## Biaxial strain in the (001) plane needed for a chosen lattice thermal conductivity at 300 K in ZnS (zinc blende)

Goal: find the biaxial strain in the (001) plane that gives ZnS (zinc blende) a lattice thermal conductivity at 300 K of 44.02 W/(m K), to within 0.30 W/(m K). Each run is a PBEsol calculation in VASP. We can only run the calculations at -1, 0, +1 and +2 %.

Starting at 0 % yields 41.88 W/(m K). That is too low. We need a second point to see the trend and choose +1 %. The result is 41.36 W/(m K).

Going this way does not help. At -1 %, on the other side, the result is 44.19 W/(m K). This is within the tolerance, so the search ends. Exactly 44.02 W/(m K) would need about -0.93 %, by interpolation between runs.